At which pressure does the minimum optical phonon frequency of La2O3 (P-3m1) come to 110.7 cm⁻¹, to within 0.7 cm⁻¹? Calculations with PBEsol in VASP are used to answer this. Calculations are available only at the following settings: 0, 2.5, 5, 7.5 and 10 GPa.

A first calculation at 2.5 GPa returns 107.5 cm⁻¹.
Being too low, this value calls for a second run, since the direction cannot be inferred from one point. At 7.5 GPa the result is 114.2 cm⁻¹.
A straight line through the last two runs reaches the target at about 4.9 GPa. The nearest available setting is 5 GPa, which gives 111.0 cm⁻¹.
This is close enough to the target of 110.7 cm⁻¹ to satisfy the tolerance. The search therefore ends, having required three runs.